Which of 9 crystals with the rock-salt structure reaches a lattice parameter a of 6.187 Å, within 0.050 Å, is settled by calculation. With PBE0 in VASP, the candidates are treated one at a time. The following table lists the known mean atomic mass of every candidate.

| candidate | mean atomic mass (u) |
|---|---|
| PbTe | 167.40 |
| PbSe | 143.09 |
| HfB | 94.65 |
| CdSe | 95.69 |
| AlN | 20.49 |
| PtSe | 137.03 |
| GaAs | 72.32 |
| InPd | 110.62 |
| CdS | 72.23 |

Earlier results for crystals with the rock-salt structure show that those with a higher mean atomic mass mostly have a larger lattice parameter a. This guides the choice of the next candidate.

The first candidate is InPd, whose lattice parameter a comes out as 5.413 Å.

Since the value is too low, the next candidate is PbSe, with a higher mean atomic mass of 143.09 u. Its result is 6.170 Å.

Since the result is within the tolerance, the search has found its crystal.